This search looks for a crystal with a Debye temperature of 173 K, within 10 K, among 11 crystals that contain barium. Each candidate is calculated separately with MACE-MPA-0 as implemented in MACE. The table below lists the mean nearest-neighbour distance of each candidate, taken from earlier calculations.

```
candidate	mean nearest-neighbour distance (Å)
BaSr2Hf3O9 (Cmmm)	2.2405
BaZrAl2O6 (P4/mmm)	2.0197
Ba4ZrHfTi2O12 (I4/mmm)	2.1955
BaCaPd4As4 (I4/mmm)	2.7271
BaSrPt10 (P6/mmm)	2.7883
Ba2TaRuO6 (Fm-3m)	2.2039
Ba3PbS4 (Pm-3m)	3.1744
Ba2FeBiO6 (Fm-3m)	2.2439
Ba2TiTe4 (I4/mmm)	2.9701
BaSr2Nb3O9 (P4/mmm)	2.2082
BaTiSO2 (P4/mmm)	2.3017
```

For crystals that contain barium, earlier results indicate that the Debye temperature is mostly lower where the mean nearest-neighbour distance is larger. This trend is used to select the next candidate. The search begins with BaSr2Nb3O9, which gives 490 K. Since the value exceeds the target, the search moves to a larger mean nearest-neighbour distance and takes Ba2TiTe4 (2.9701 Å). Its result is 170 K. The value is within the tolerance of the target, so this is the crystal that was looked for, and two runs were needed.